### Effect of thickness of a film with (11-20) faces on the mean nearest-neighbour distance of MoP (WC type)

Calculations with PBE, performed in VASP 6.6.1, are used to determine the thickness of a film with (11-20) faces at which MoP (WC type) attains a mean nearest-neighbour distance of 2.426 Å, within 0.001 Å. Calculations can be carried out only at the following settings: 4.9, 6.5, 8.1 and 9.7 Å.

The initial run is made at 8.1 Å and gives 2.420 Å.

The value lies below the target. To establish the direction, a second run is made at 6.5 Å, with the result 2.412 Å.

The last step went the wrong way, so the next run is made on the other side, at 9.7 Å. It gives 2.426 Å.

This satisfies the tolerance. In total the search comprised three runs.